The task is to find the biaxial strain in the (001) plane at which KLaTi2O6 (Amm2) has a volume per atom of 11.79 Å³, within 0.03 Å³, using PBEsol calculations in Quantum ESPRESSO. Runs are possible at -2, -1, 0, +1 and +2 %, and at no other settings.

A first calculation is made at −2 %. It returns 11.48 Å³. The result so far is too low, and physics points the way: stretching a crystal usually gives it more volume. Moving accordingly to −1 % gives 11.63 Å³. Going by a straight line through the last two runs, the target should be near +0.1 %. The nearest setting, 0 %, produces 11.78 Å³. That meets the target within the tolerance, so no further runs are needed.